This section looks at the density of W2MoSi3Ge3 (Cm). We look for the strain along [001] under uniaxial stress where it equals 9.889 g/cm³, within 0.010 g/cm³. All runs use PBEsol in GPAW. The runs are limited to -1.5, -0.75, 0, +0.75 and +1.5 %.

We begin with a run at 0 %. It gives 9.995 g/cm³.

The value so far is too high. We know that stretching a crystal usually lowers its density. So the next run used +1.5 %. It gave 9.891 g/cm³. This is within the tolerance, and the search is finished.